For GaInN2 (Cm), we seek the share of Ga replaced by Al at which the formation energy comes to -0.4163 eV/atom within 0.0200 eV/atom, using PBEsol calculations in Quantum ESPRESSO. Calculations are available only at 0, 33.3, 66.7 and 100 %, so the answer must be chosen from these settings.

A first calculation at 100 % yields -0.7004 eV/atom. A value below the target at the extreme first setting leaves only the settings on one side. Of these, 66.7 % comes next and yields -0.5637 eV/atom.

The last two points, joined by a straight line, meet the target at roughly 31 %. The closest available setting is 33.3 %, with a result of -0.4141 eV/atom. The result is within the tolerance, which ends the search after three runs.